To find which of 11 crystals of space group I-4m2 that contain tin reaches an elastic constant C13 of 53.3 GPa (within 4.0 GPa), candidates were run one by one with MACE-MPA-0 in MACE. The table below lists the formation energy of each candidate, taken from earlier calculations.

| candidate | formation energy (eV/atom) |
|---|---|
| Si3GeSn2 | 0.1259 |
| Ge3SnPb2 | 0.1799 |
| Si4SnC5 | −0.0361 |
| GeSnO4 | −1.7064 |
| CuAg2Sn | 0.0545 |
| HfGe2SnO8 | −2.2048 |
| SmFeNiSn2 | −0.2878 |
| Si2Ge3Sn | 0.0699 |
| Hf2SiSnO8 | −2.9111 |
| LaGdGe2Sn2 | −0.5059 |
| Zr2SiSnO8 | −2.8192 |

For crystals of space group I-4m2 that contain tin, earlier results link a higher formation energy to a lower elastic constant C13 in most cases. The choice of candidates follows that trend.

SmFeNiSn2 was calculated first and gives 73.2 GPa.

That is too high, so a crystal with a higher formation energy is next: Ge3SnPb2, with a formation energy of 0.1799 eV/atom. It gives 27.9 GPa.

A straight line through the last two results puts the target at a formation energy of about −0.0823 eV/atom. Of the remaining candidates, Si4SnC5 comes nearest (−0.0361 eV/atom), and it gives 145.4 GPa.

On a linear estimate, the target corresponds to a formation energy of about 0.1332 eV/atom. Running Si3GeSn2, the closest remaining candidate at 0.1259 eV/atom, gives 55.5 GPa.

That matches the target of 53.3 GPa, and the search ends after four runs.